# Search over pressure for a target change in volume per atom in CoNiSi2 (Pmc2_1)

The aim is to determine the pressure for which CoNiSi2 (Pmc2_1) attains a change in volume per atom of -3.7 %, within a tolerance of 0.3 %. The calculations are carried out in MACE 0.3.16 with MACE-MPA-0. Calculations are available only at the following settings: 3, 6, 9 and 12 GPa.

Starting at 12 GPa, the value obtained is -5.7 %.

At the extreme setting used first, the value was too low. This leaves only the settings on one side to be tried. The run at 6 GPa gives -3.1 %.

The target thus lies between the results at 6 GPa and 12 GPa, so the next run is made at 9 GPa, between the two. It gives -4.4 %.

Although the target of -3.7 % lies between the results for 6 GPa and 9 GPa, two adjacent settings, neither result is within the tolerance, and no further setting remains. Of the two, 6 GPa is closer, with -3.1 %. A linear estimate places the target at about 7.4 GPa.

The following table records every run discussed here, in the sequence of execution.

```
pressure (GPa)  change in volume (%)
12                              -5.7
6                               -3.1
9                               -4.4
```